Target: a formation energy of -0.9827 eV/atom for Si5GeN8 (Pm), within 0.0500 eV/atom. The setting varied is share of N replaced by P, and each run uses PET-OMat-S in UPET. The available settings are limited to 0, 25, 87.5 and 100 %.

The search starts at 100 %, which gives 0.0218 eV/atom.

Too high at the first, end-of-range setting. That leaves settings on one side only. The next, 87.5 %, gives -0.2126 eV/atom.

A straight line through the last two runs reaches the target at about 46 %. The nearest available setting is 25 %, which gives -0.5994 eV/atom.

Moving on in the same direction to 0 % gives -0.9741 eV/atom.

That meets the target of -0.9827 eV/atom within the tolerance, and the search stops after four runs.